I want to find the share of P replaced by As at which Y3ZnTlP4 (P-43m) has a lattice parameter a of 6.630 Å, within 0.009 Å. For this I use PET-OMat-S in UPET 0.3.1. For this question I work with the settings 0, 25, 50, 75 and 100 % only, because those are the ones at which a run can be done.

I begin at 0 %, which gives 6.495 Å. My first run used a setting at one end of the range, and the value came out too low. That leaves settings on one side only, so I try 25 % next, which gives 6.536 Å.

Drawing a straight line through the last two results, I expect the target near 82 %. I take the closest available setting, 75 %, and get 6.626 Å. That is within the tolerance, so I stop here.